**Searching films that contain tellurium for a chosen electron affinity**

This search runs through 12 films that contain tellurium, one HSE06 calculation in VASP at a time, until an electron affinity of 3.62 eV, within 0.04 eV, turns up. All calculations start from crystal structures that r2SCAN has already relaxed. Earlier calculations already give the band gap of each candidate, listed below.

| candidate | crystal structure | film | band gap (eV) |
|---|---|---|---|
| MgTe(10-10) | NiAs type | 18.1 Å | 1.8 |
| Mg2Cd3Te5(11-20) | R3m | 4.6 Å | 3.1 |
| CdPbTeSe(11-20) | R3m | 8.5 Å | 1.7 |
| Cd2TeSe(100) | P4/nmm | 4.2 Å | 1.4 |
| HgCdTe2(11-20) | P3m1 | 4.6 Å | 2.6 |
| Sc2GeTe4(100) | I-4m2 | 5.9 Å | 1.4 |
| CdPb4Te5(110) | I4/m | 14.2 Å | 1.2 |
| HgTe(110) | zinc blende | 13.8 Å | 0.9 |
| LaBiTe2O(110) | P4/nmm | 8.5 Å | 0.9 |
| Mg2Zn2CdTe5(010) | Imm2 | 8.9 Å | 2.7 |
| Sn3TeSeS(11-20) | P3m1 | 8.5 Å | 1.3 |
| SnPb2Te2Se(100) | Imm2 | 4.4 Å | 1.4 |

Among films that contain tellurium, a larger band gap mostly goes with a smaller electron affinity, according to earlier results. The search uses this to pick its next candidate.

The search starts with Sn3TeSeS(11-20). Its electron affinity is 3.55 eV. The result falls short. The next candidate, CdPb4Te5(110), has a smaller band gap of 1.2 eV and yields 3.63 eV. CdPb4Te5(110) gives 3.63 eV, close enough to 3.62 eV, so we stop here.